## Finding the biaxial strain in the (001) plane that gives Ga2CdSe4 (I-4) a prescribed minimum direct gap

At what biaxial strain in the (001) plane does the minimum direct gap of Ga2CdSe4 (I-4) come to 1.101 eV? A result within 0.020 eV is accepted, and each run is made with LDA in GPAW 26.7.0. The crystal structures had been relaxed with r2SCAN before these calculations were made. Only a limited set of settings is available for the calculations, namely 0, +1.5, +3 and +4.5 %.

A starting value of 1.258 eV is obtained at 0 %. A result that is too high was obtained at the extreme setting used first. Hence only the settings on the remaining side need be considered. With +3 %, the value 1.161 eV is found. If the last two points are joined by a straight line, the target is met at roughly +4.9 %. At +4.5 %, the nearest setting that can be used, the result is 1.048 eV. The target 1.101 eV lies between the results for the neighbouring settings +3 % and +4.5 %, but neither result falls within the tolerance. The closest is obtained with +4.5 %, namely 1.048 eV. A straight line between the two results reaches the target at about +3.8 %.